**Finding the thickness of a film with (10-10) faces that gives TiNbAlC (P-3m1) a chosen surface energy**

At which thickness of a film with (10-10) faces does the surface energy of TiNbAlC (P-3m1) reach 2.555 J/m², within 0.004 J/m²? Calculations with PET-OMat-S in UPET 0.3.1 answer this. The available settings are limited to 5.3, 8, 10.6 and 13.3 Å.

At 8 Å, the first calculation gives 2.521 J/m². This is too low. One run does not show which way to go, so a second run follows at 10.6 Å. It gives 2.555 J/m². At 10.6 Å, the value of 2.555 J/m² meets the target of 2.555 J/m².